The aim was to find the biaxial strain in the (001) plane at which the mean nearest-neighbour distance of Zr2HfTiO8 (Cmm2) reached 2.002 Å, within 0.002 Å. Calculations with PBEsol in VASP were used to answer this. Runs were possible only at the following settings: -4.5, -3, -1.5 and 0 %.

At -3 %, the first run gave 1.985 Å. The current value was too low, and stretching a crystal usually moves its atoms apart. Accordingly, 0 % was chosen as the next setting. Its run gave 2.017 Å. Following a straight line through the last two points, the target was expected at about -1.4 %. The next run, at -1.5 %, gave 2.003 Å. This met the tolerance, and no further runs were needed. In total, three runs were made.